The aim was to find the biaxial strain in the (0001) plane at which the density of CdH2O2 (P-3m1) reached 4.94 g/cm³, within 0.01 g/cm³. Calculations with r2SCAN+D3(BJ) in GPAW were used. Runs were possible only at -1, -0.5, 0, +0.5 and +1 %.

At 0 %, the first run gave 4.99 g/cm³. It is known that stretching a crystal usually lowers its density. Because the current value was too high, +1 % was chosen next. It gave 4.94 g/cm³. The result fell inside the tolerance, so no further runs were made. The search took two runs.